Finding the biaxial strain in its plane that gives WMoTe4 (single layer) a wanted electron affinity

We determine the biaxial strain in its plane for which the electron affinity of WMoTe4 (single layer) equals 3.35 eV within 0.01 eV, and we do so by running HSE06@PBE calculations in GPAW. For the geometry, we rely on a prior relaxation with PBEsol. Only the settings 0, +0.5, +1 and +2 % are open to us for calculations.

At 0 %, our first run yields 3.21 eV.

I start at one end of the range, and the result falls short. This leaves settings on one side only. With +1 %, the value becomes 3.34 eV.

This meets the target of 3.35 eV within the tolerance, and the search finishes after two runs.